At which biaxial strain in the (0001) plane does the density of FeCo (WC type) reach 8.36 g/cm³, within 0.01 g/cm³? This is answered by calculations with MEAM in LAMMPS 22 Jul 2025. Only the settings -1.5, -1, -0.5 and 0 % can be computed.

The search starts at 0 %. The result there is 8.34 g/cm³. Result so far: too low. Physical basis for the next step: stretching a crystal usually lowers its density. Next setting: -0.5 %, giving 8.39 g/cm³. The search ends without a match. Between the neighbouring settings -0.5 % and 0 % the result passes the target of 8.36 g/cm³, yet both results lie outside the tolerance. 0 % comes closest, at 8.34 g/cm³. Linear interpolation puts the target at about -0.20 %.